The question is which of 16 crystals of space group C2/m that contain tungsten has a Young's modulus of 353 GPa, within 4 GPa. I calculated the Young's modulus for one candidate at a time, with EAM in LAMMPS.

I looked up the volume per atom for each candidate in earlier calculations. The table below lists them.

```
candidate,volume per atom (Å³)
Ta2W2Mo3,16.301
Ta2W3,16.599
TaW6,16.096
W4Mo3,15.870
W5Mo2,15.879
Ta2WMo2,16.506
Ti2W5,16.301
TaW2Mo,16.265
W3Mo5,15.797
TaW4,16.206
W6Mo,15.862
WMo3,15.755
TiW4,16.248
Ta3W4,16.641
TiW6,16.126
Ag3W5,16.954
```

Earlier results for crystals of space group C2/m that contain tungsten show that those with a larger volume per atom mostly have a lower Young's modulus. I used that to choose among the candidates.

1. I started with Ti2W5, which gives 300 GPa.
2. Too low, so I picked W5Mo2, whose volume per atom is smaller at 15.879 Å³. Its result is 379 GPa.
3. From the last two runs, a linear estimate gives a volume per atom of roughly 16.018 Å³. TaW6 has 16.096 Å³, the nearest of those left. The result is 366 GPa.
4. That is too high. So the next candidate has a larger volume per atom: TaW4, at 16.206 Å³. It gives 351 GPa.

That matches the target of 353 GPa. The search ends with this crystal, after four runs.